# Screening crystals that contain tellurium for a given volume per atom

Problem: which of 13 crystals that contain tellurium has a volume per atom of 12.92 Å³ within 1.00 Å³? The volume per atom is calculated one candidate at a time with PBE in VASP.

The mean atomic mass of each candidate, known beforehand, is given in the table.

```
candidate,structure,mean atomic mass (u)
VTeO4,P2_1/c,40.42
CoPtTe2,P-3m1,127.30
Zn2CdHgTe4,Cm,119.27
Zn2CdHgTe2Se2,Cmm2,107.11
BeTe,NiAs type,68.31
Cu4Te2SeS,P3m1,77.55
Rb6SbPTe8,Amm2,105.40
Sr3FeTeO7,I4mm,46.52
ZnTe,wurtzite,96.49
Sn2PbTe2Se,P2_1/m,129.80
BaLiLuTeO6,F-43m,54.28
Be2HgTe2S,P3m1,84.31
CsKTe3,Cmc2_1,110.96
```

For crystals that contain tellurium, earlier results indicate that the volume per atom is mostly larger where the mean atomic mass is higher. The search uses this as a guide.

The first run, on Be2HgTe2S, yields 23.96 Å³. The value is above the target, which calls for a lower mean atomic mass. Sr3FeTeO7, at 46.52 u, gives 14.55 Å³. Too high. Next: VTeO4, with a lower mean atomic mass (40.42 u). Result: 13.06 Å³. The tolerance is met, and this crystal is the one looked for. The search took three runs.